For CaF2 (fluorite), the aim is a band gap of 9.263 eV within 0.010 eV. The biaxial strain in the (001) plane is varied, and each setting is calculated with HSE06@PBE in GPAW. Structural relaxation had been done separately, with PBE, prior to the calculations reported here. We were able to run the calculations at -1, -0.5, 0, +0.5 and +1 %, and at no other settings.

The first run, at +1 %, gives 9.066 eV. With the first run at the extreme setting and its value too low, there is no room to move outward. The search proceeds with 0 % and obtains 9.197 eV. A straight line through the last two runs reaches the target at about -0.50 %. The nearest available setting is -0.5 %, which gives 9.231 eV. From a straight line through the latest two values, the target falls at roughly -0.97 %. Running the nearest setting, -1 %, gives 9.262 eV. This is within the tolerance of the target, so the search ends here.